For HfTi7Si8 (Cm), we seek the strain along [010] under uniaxial stress at which the volume per atom comes to 15.215 Å³ within 0.006 Å³, using PET-OMat-S calculations in UPET 0.3.1. Calculations are available only at -2.4, -1.6, -0.8 and 0 %, so the answer must be chosen from these settings.

At 0 %, the starting point, the result is 15.258 Å³.

Because stretching a crystal usually gives it more volume, a value that is too high calls for a move to -0.8 %. That setting gives 15.214 Å³.

This agrees with the target of 15.215 Å³ within the tolerance, so the search ends after two runs.

Interpolating between the calculated settings, 15.215 Å³ itself corresponds to roughly -0.782 %.